Here we want to know what biaxial strain in the (001) plane brings the volume per atom of TaTlCu2S4 (Ama2) to 21.5 Å³, within a tolerance of 0.1 Å³. Each step is a calculation with PBEsol using SIESTA. For this question, the allowed settings are -2.4, -1.2, 0, +1.2 and +2.4 %. A run at any other setting is not possible.

As a first run, we take 0 %. This gives 21.9 Å³. So far the value is too high. Since stretching a crystal usually gives it more volume, the next setting should lie on the side this points to, so we try -2.4 %. It gives 21.1 Å³. From the last two runs, a linear estimate puts the target at roughly -1.2 %. We take -1.2 %, the nearest available setting, and obtain 21.5 Å³. That is within the tolerance of the target, so the search is finished.